Target strain normal to the plane of ZrSiC2 (P3m1): scan over biaxial strain in the (0001) plane

The task was to find the biaxial strain in the (0001) plane at which the strain normal to the plane of ZrSiC2 (P3m1) reached 0.73 %, within 0.20 %. This was answered with calculations using MACE-MPA-0 in MACE. Calculations were possible only at -2, -1, +1 and +2 %, so the search was restricted to these settings.

At +2 %, the first calculation gave -1.48 %. The value at that point was too low. Since a crystal that is stretched in a plane usually gets thinner across it, the next run used +1 %, which gave -0.74 %.

From the last two runs, a linear estimate placed the target near -1.0 %. We used the closest available setting, -1 %, and obtained 0.76 %. This met the requirement, and no further runs were made.